## Share of Ti replaced by Hf needed for the target lattice parameter b of Ti3VO8 (C2/m)

At which share of Ti replaced by Hf does the lattice parameter b of Ti3VO8 (C2/m) come to 6.100 Å, within 0.020 Å? We answer this with SevenNet-l3i5 calculations in SevenNet 0.13.0. Calculations can be run at 0, 33.3, 66.7 and 100 % and at no other settings.

At 66.7 %, the first run gives 6.222 Å.

Too high. One point gives no direction, so the second run is at 33.3 %, giving 6.104 Å.

This is within tolerance of the target, so the search ends.